Crystals of space group I4_1/amd: crystal with a given formation energy

Task: among 13 crystals of space group I4_1/amd, find one with a formation energy of −3.03 eV/atom (tolerance 0.04 eV/atom). Method: PBE, in the unnamed plane-wave code, one candidate per run. The volume per atom of each candidate is known from earlier calculations:

| candidate | volume per atom (Å³) |
|---|---|
| HfO2 | 14.33 |
| CaWO4 | 15.53 |
| TiO2 | 11.67 |
| CeSiO4 | 13.02 |
| GdVO4 | 14.06 |
| NdCuO2 | 14.86 |
| ScPO4 | 10.80 |
| HfSiO4 | 11.07 |
| DyAgO2 | 14.82 |
| CaCrO4 | 14.13 |
| CeSnO4 | 15.47 |
| TaO2 | 12.02 |
| ZrSiO4 | 11.19 |

Among crystals of space group I4_1/amd, a larger volume per atom has mostly gone with a higher formation energy in earlier results. The choice of candidate follows this trend. Run 1, CaCrO4: −2.41 eV/atom. Too high. Next candidate, smaller in volume per atom: TiO2 (11.67 Å³), with −3.05 eV/atom. The result matches the target −3.03 eV/atom, so this is the crystal looked for. The search stops after two runs.